A transverse speed of sound of 1.4 km/s, within 0.1 km/s, is sought among 9 crystals of space group P-3m1, calculating the candidates one by one with SevenNet-l3i5 in SevenNet. The candidates and their known mean atomic mass are these:

| candidate | mean atomic mass (u) |
|---|---|
| BaSr2Hf3O9 | 66.14 |
| NaLiTi4O6 | 26.45 |
| ZrMoN2 | 53.80 |
| Sn3Te2S | 107.23 |
| Ag3Bi2SbSe6 | 111.43 |
| SrCa2P2 | 45.94 |
| AlGaIn2O4 | 48.79 |
| LaYMn2O6 | 43.37 |
| CdPb2Te3 | 151.60 |

Earlier results for crystals of space group P-3m1 show that those with a higher mean atomic mass mostly have a lower transverse speed of sound. The choice of candidate follows this rule. The search starts with LaYMn2O6, which gives 3.3 km/s. Since the result is too high, CdPb2Te3 is taken next, with its higher mean atomic mass of 151.60 u. It gives 1.4 km/s. The crystal sought is thus found, its value meeting the target of 1.4 km/s within the tolerance.